### Search among crystals of four elements for a given maximum zone-centre phonon frequency without LO shift

Task: among 10 crystals of four elements, find one with a maximum zone-centre phonon frequency without LO shift of 313.8 cm⁻¹ (tolerance 20.0 cm⁻¹). Method: PET-MAD-S 1.6, in UPET, one candidate per run. Mean nearest-neighbour distance of the candidates, from earlier calculations:

```
candidate,structure,mean nearest-neighbour distance (Å)
CaScAgN2,R3m,2.2272
Sc3AgAs2Te2,P-4m2,2.6987
Mg2AlTlBr8,Cmmm,2.6450
YScGa2N4,R-3m,2.2099
Ba2MgWS6,Fm-3m,2.6007
YPt2PbP,P4/nmm,2.6646
AlB3Sb2N2,Cm,1.7686
InCuAgSn,Pm,2.7170
Zn2Hg3PbS6,P3m1,2.4746
HfTi2Nb2N5,R-3m,2.1625
```

Earlier results for crystals of four elements show that those with a larger mean nearest-neighbour distance mostly have a lower maximum zone-centre phonon frequency without LO shift. This guides the choice among the candidates.

Starting with HfTi2Nb2N5, the maximum zone-centre phonon frequency without LO shift comes out as 569.0 cm⁻¹.

Above the target, so the choice moves to a larger mean nearest-neighbour distance. Zn2Hg3PbS6 (2.4746 Å) gives 322.1 cm⁻¹.

The target is 313.8 cm⁻¹, and this crystal meets it. Total: two runs.